The aim is to find the biaxial strain in the (001) plane at which the minimum direct gap of Sc3InN4 (Pm-3m) equals 0.56 eV to within 0.01 eV. Calculations were performed with WC in SIESTA. Within this data set, the setting takes the values -2.4, -1.6, -0.8 and 0 % only.

The initial calculation at −2.4 % yields 0.53 eV.

An end setting was used first and its value is too low. Only one side is left to search, and −0.8 % comes next, with 0.59 eV.

A straight line through the last two runs reaches the target at about −1.60 %. The nearest available setting is −1.6 %, which gives 0.56 eV.

This value lies within the tolerance of the target, and the search stops here.